So we have 8 crystals of space group Pmm2 that contain nitrogen to pick from. Target mean nearest-neighbour distance: 1.9855 Å, tolerance 0.0200 Å. Calculations are PBE+D3(BJ) in Quantum ESPRESSO, one crystal at a time.

First, the mean atomic mass. We already have it for all of them:

| candidate | mean atomic mass (u) |
|---|---|
| GaB3P2N2 | 24.01 |
| Ga3AlN4 | 36.52 |
| B3SbN4 | 26.28 |
| AlIn3N4 | 53.43 |
| AlGaB2N4 | 21.79 |
| Al2B2AsPN2 | 26.19 |
| AlB3N4 | 14.43 |
| AlGaB2As2N2 | 37.02 |

For crystals of space group Pmm2 that contain nitrogen, a higher mean atomic mass mostly goes with a larger mean nearest-neighbour distance. That is what earlier results show. So it guides our choice. Let's begin with Al2B2AsPN2. We get 1.8372 Å. Below target. Next is Ga3AlN4, whose mean atomic mass is higher, at 36.52 u. We get 1.8422 Å. Too low. So next we want a higher mean atomic mass. That's AlIn3N4, at 53.43 u. It gives 1.9885 Å. So this is the crystal we were looking for.